Question: which pressure gives YScGa2N4 (Cm) a volume per atom of 11.610 Å³, to within 0.030 Å³? Runs with the unnamed plane-wave code at the PBE level settle it. Runs are available only at 0, 3, 6 and 9 GPa.

The first run, at 0 GPa, gives 11.840 Å³. With the value too high and given that pressure lowers the volume per atom, the search continues at 3 GPa: 11.602 Å³.

The result is within tolerance, which ends the search after two runs. An interpolated setting of about 2.90 GPa would give exactly 11.610 Å³.